## Finding a given ionisation energy among films with (010) faces

The aim is to identify, among 10 films with (010) faces, a crystal with an ionisation energy of 5.0 eV within 0.1 eV, calculating the ionisation energy of one candidate after another with PBE in Quantum ESPRESSO. Earlier calculations give the mean nearest-neighbour distance of each candidate, as listed in the table below.

```
candidate         crystal structure    film  mean nearest-neighbour distance (Å)
InAlN2(010)                  Pmc2_1  17.4 Å                                1.961
AlGaIn2N4(010)                   Cm   8.4 Å                                1.955
ZrO2(010)                    P2_1/c   7.9 Å                                2.028
SiGeN2O(010)                     Cc   5.7 Å                                1.683
Li2TaNbO6(010)                 Amm2   6.6 Å                                1.878
Sc2GeTe3Se(010)                Imm2   5.9 Å                                2.718
LiPbIO(010)                    C2/m  10.1 Å                                2.167
Zn3Te2S(010)                     Cm  12.6 Å                                2.463
Zn2Cd3Se3S2(010)                 Cm   8.3 Å                                2.428
Si2N2O(010)                  Cmc2_1   5.5 Å                                1.641
```

Earlier results for films with (010) faces point to a tendency for the ionisation energy to be lower when the mean nearest-neighbour distance is larger, and the search makes use of this.

1. Starting with ZrO2(010), the calculation gives 3.7 eV.
2. Since the result lies below the target, the next candidate should have a smaller mean nearest-neighbour distance. The crystal Si2N2O(010), with 1.641 Å, gives 6.4 eV.
3. A linear estimate through the previous two points places the target at a mean nearest-neighbour distance near 1.842 Å. Of the untried candidates, Li2TaNbO6(010) with 1.878 Å lies closest and comes out at 7.8 eV.
4. The result for Li2TaNbO6(010) moved away from the target, against the rule of thumb, so the mean nearest-neighbour distance is clearly not all that counts. The search continues nonetheless. As the result is too high, the search moves to a larger mean nearest-neighbour distance and takes InAlN2(010) (1.961 Å), which comes out at 5.1 eV.

The result lies within the allowed deviation from the target, and this crystal ends the search.